Which crystal has a density of 2.416 g/cm³, within 0.400 g/cm³? There are 14 crystals of space group P-3m1 to choose from. We calculate the density for one at a time, with PBE in VASP.

The mean atomic mass of each candidate is already known. It is listed below.

\begin{tabular}{lr}
\hline
candidate & mean atomic mass (u) \\
\hline
LaHfO & 111.13 \\
NbOs2Te3 & 142.69 \\
La3LuO2 & 103.95 \\
MgSbP & 59.01 \\
NaF & 20.99 \\
Ga2C3 & 35.10 \\
Ta2Sn3 & 143.61 \\
Pd3S2 & 76.68 \\
MgSi2N2 & 21.70 \\
Pt2Se3 & 125.41 \\
Tb4WO & 139.26 \\
Hf4N2O & 108.28 \\
In2As3 & 90.88 \\
La6N & 121.07 \\
\hline
\end{tabular}

Among crystals of space group P-3m1, a higher mean atomic mass mostly goes with a higher density. This is known from earlier results, and it guides our choice. We start with Pt2Se3. The result is 9.695 g/cm³. Too high. We move to a lower mean atomic mass and choose Ga2C3 (35.10 u). This gives 5.094 g/cm³. We are too high. A crystal with a lower mean atomic mass should help. NaF has 20.99 u and gives 2.667 g/cm³. So this is the crystal we wanted. The search took three runs.